Which pressure gives ZnCO3 (R-3c) the right transverse speed of sound

We want to find the pressure at which ZnCO3 (R-3c) has a transverse speed of sound of 3.800 km/s, give or take 0.010 km/s. To get there, we run PBEsol in VASP 6.6.1. The runs are limited to 0, 2.5, 5 and 10 GPa, with nothing in between.

At 0 GPa, the result is 3.524 km/s.

Here the first run already used the outermost setting and landed too low. With only one side left to try, we take 2.5 GPa, and the result is 3.609 km/s.

The linear estimate from the last two runs puts the target at about 8.1 GPa. At 10 GPa, the nearest option, we get 3.803 km/s.

That's within the tolerance of the target, so we can stop here.

The table below lists every run described so far, in the order it was made.

| pressure (GPa) | transverse speed of sound (km/s) |
|---|---|
| 0 | 3.524 |
| 2.5 | 3.609 |
| 10 | 3.803 |